# Finding the pressure at which Ga4As3P (Pm) reaches a target lattice parameter a

In this exercise, we look for the pressure at which Ga4As3P (Pm) has a lattice parameter a of 6.4339 Å, to within 0.0030 Å. The calculations use PET-OMAD-S+D3(BJ) in UPET. You can only run the calculation at the following settings: 0, 0.5, 1, 1.5 and 2 GPa.

The calculation at 0 GPa comes out at 6.4490 Å. The current value is too high. We know that pressure usually shortens the lattice parameters. That points to 0.5 GPa as the next setting, and it gives 6.4346 Å. The result is within the tolerance, and the search is finished after two runs.